The task: find, among 9 crystals that contain rhodium, one with a density of states near the Fermi level of 0.35 states/eV per atom, to within 0.03 states/eV per atom. Each candidate is calculated separately with PBE in Elk. These calculations start from structures relaxed with PBEsol. We already have the mean atomic mass for all candidates. They are listed here.

```
candidate	structure	mean atomic mass (u)
MnNiRhGe	F-43m	72
TaRhWMo	F-43m	141
LaRh2	cubic Laves	115
Rh2P	antifluorite	79
Hf2VRh	P4/mmm	128
InRh	CsCl type	109
Rh3Ru7	P-6m2	102
RhTe2	CdI2 type	119
Li2GaRh	F-43m	47
```

Earlier results for crystals that contain rhodium give a useful rule. A higher mean atomic mass mostly comes with a higher density of states near the Fermi level. So the mean atomic mass guides the choice. We start with LaRh2. The result is 0.47 states/eV per atom. This is too high. So the next crystal should have a lower mean atomic mass. We take InRh, with mean atomic mass 109 u. It gives 0.55 states/eV per atom. InRh breaks the rule of thumb. Its result moved away from the target. Clearly mean atomic mass is not the only factor. We go on. Since the result is too high, we choose a crystal with a lower mean atomic mass. This is Rh3Ru7, at 102 u. Its result is 0.99 states/eV per atom. The result for Rh3Ru7 moved away from the target. This goes against the rule of thumb. So mean atomic mass is not all that counts. The search goes on. Since the result is too high, we choose a crystal with a lower mean atomic mass. This is Li2GaRh, at 47 u. Its result is 0.33 states/eV per atom. Result: Li2GaRh, with 0.33 states/eV per atom. That meets the target. Runs used: four runs.